The task is to find, among 8 crystals that contain europium, one whose formation energy is -1.8079 eV/atom, within 0.0900 eV/atom. I calculate candidates one by one with PBE in the unnamed code. We already have the mean nearest-neighbour distance for every candidate from earlier calculations. They are:

<table>
<tr><th>candidate</th><th>mean nearest-neighbour distance (Å)</th></tr>
<tr><td>Eu3Te2S (P-3m1)</td><td>3.12</td></tr>
<tr><td>Eu2MnCrBi4 (Imm2)</td><td>3.08</td></tr>
<tr><td>SrEuSe2 (P4/mmm)</td><td>3.11</td></tr>
<tr><td>SrEuO2 (P4/mmm)</td><td>2.56</td></tr>
<tr><td>Eu2TeS (P4/mmm)</td><td>3.12</td></tr>
<tr><td>EuGd2O3 (Imm2)</td><td>2.31</td></tr>
<tr><td>SrEuS2 (P4/mmm)</td><td>2.98</td></tr>
<tr><td>Sr3EuSi8 (R32)</td><td>2.67</td></tr>
</table>

Among crystals that contain europium, a larger mean nearest-neighbour distance mostly goes with a higher formation energy, according to earlier results. That guides which candidate I try.

My first calculation is for SrEuS2 and gives -2.1623 eV/atom. Since the result lies below the target, I pick SrEuSe2, whose mean nearest-neighbour distance is larger at 3.11 Å. It gives -2.0494 eV/atom. Too low, so I move to a larger mean nearest-neighbour distance. Eu3Te2S has 3.12 Å and comes out at -1.8291 eV/atom. This meets the target -1.8079 eV/atom within the tolerance, and the search ends with this crystal.